Here's a search through 10 films that contain oxygen for an ionisation energy of 4.49 eV (tolerance 0.09 eV). Each ionisation energy is an LDA calculation in VASP 6.6.1, done one candidate at a time. These are the mean nearest-neighbour distance values from earlier calculations, one per candidate:

| candidate | crystal structure | film | mean nearest-neighbour distance (Å) |
|---|---|---|---|
| Al2O3(0001) | – | 9 Å, Al at the surface | 1.785 |
| Mg4ZnO5(001) | Immm | 14.8 Å | 2.042 |
| ZrTiO4(100) | I-4m2 | 7.7 Å | 1.897 |
| MgZn2O3(11-20) | P3m1 | 6.4 Å | 1.882 |
| Li3AlGa2O6(100) | C2/m | 8.6 Å | 1.893 |
| CO2(100) | P4_12_12 | 9.9 Å | 1.317 |
| Bi2TeO2(100) | I4/mmm | 7.9 Å | 2.340 |
| Mg4CdO5(010) | Immm | 8.6 Å | 2.100 |
| Si2N2O(110) | Cmc2_1 | 14.0 Å | 1.652 |
| Si6SbN5O3(110) | – | 14 Å, Sb at the surface | 1.716 |

The earlier results for films that contain oxygen point to a trend: a larger mean nearest-neighbour distance mostly goes along with a lower ionisation energy. That's what guides the choice here.

Starting with Al2O3(0001), the calculated ionisation energy is 6.73 eV. That's above the target. Next is Mg4CdO5(010), whose mean nearest-neighbour distance is larger at 2.100 Å, and it gives 5.26 eV. The linear estimate from the last two results is a mean nearest-neighbour distance of about 2.265 Å. Bi2TeO2(100) comes closest among those left, with 2.340 Å, and gives 4.45 eV. This crystal fits 4.49 eV, which means the search is over after three runs.